### Locating a crystal of a given density among crystals of space group Pm that contain sulfur

The target is a density of 5.539 g/cm³, within 0.050 g/cm³, among 9 crystals of space group Pm that contain sulfur. We evaluate the candidates singly with PET-MAD-S 1.6+D3(BJ) in UPET 0.3.1.

For every candidate, we know the mean atomic mass in advance, as the table shows.

```
candidate,mean atomic mass (u)
In8Te3Se3S2,100.15
HfPtSe2S2,99.27
Cd3HgSe2S2,94.99
Al8Te3Se3S2,56.23
Ga8Te3Se3S2,77.60
Zn4Se3S,66.31
In4Te2SeS,103.19
Sn2Se3S,84.40
ZrHf3Se4S4,89.23
```

The choice follows a trend in earlier results for crystals of space group Pm that contain sulfur: a higher mean atomic mass usually comes with a higher density.

Our first calculation, on In8Te3Se3S2, returns 5.405 g/cm³. The result falls short of the target. We therefore pick In4Te2SeS, whose mean atomic mass is higher at 103.19 u, and obtain 5.495 g/cm³. That matches the target of 5.539 g/cm³, and the search stops after two runs.